We need the biaxial strain in its plane that brings the maximum zone-centre phonon frequency without LO shift of AlSe (single layer) to 465.46 cm⁻¹, within 0.90 cm⁻¹. Runs are made with r2SCAN in VASP 6.6.1. We can run at -2, -1, 0, +1 and +2 % and at no other setting.

At 0 %, the first calculation gives 460.72 cm⁻¹. The value is below target. To find the direction, we run at +1 %. Result: 456.40 cm⁻¹. The last two points, joined by a straight line, hit the target near -1.1 %. Next run: -1 %. Result: 465.17 cm⁻¹. The result is close enough to 465.46 cm⁻¹. The search ends here, after three runs.